Among 8 films that contain gallium, the aim is to find a crystal with an ionisation energy of 3.64 eV, within 0.08 eV. Each candidate is calculated in turn, using rev-vdW-DF2 in VASP 6.6.1. These calculations start from structures relaxed in a preceding step with PBEsol.

As a starting point, the workflow draws on earlier calculations of the band gap, listed here for every candidate.

| candidate | crystal structure | film | band gap (eV) |
|---|---|---|---|
| Sc2GaN3(10-10) | P-3m1 | 10.8 Å | 1.084 |
| LuGaO3(001) | C2/m | 17.9 Å | 1.653 |
| Y2ScGaN4(010) | Cm | 8.1 Å | 0.591 |
| Ga2O3(0001) | R-3c | 6.7 Å | 3.109 |
| GaAlN2(11-20) | P3m1 | 9.4 Å | 2.275 |
| GaP(110) | – | 10 Å, P at the surface | 0.920 |
| GaAs(110) | zinc blende | 4.0 Å | 1.431 |
| AlGa2As3(100) | Imm2 | 10.1 Å | 0.744 |

Earlier results for films that contain gallium indicate that a larger band gap mostly goes with a higher ionisation energy, and the workflow uses this to choose among the candidates.

Beginning with GaP(110), the workflow obtains an ionisation energy of 5.47 eV.

With the last result too high, Y2ScGaN4(010) is chosen next for its smaller band gap of 0.591 eV. Its calculation gives 3.69 eV.

Since the result lies within the tolerance around the target of 3.64 eV, this crystal is the one sought, and the search is complete.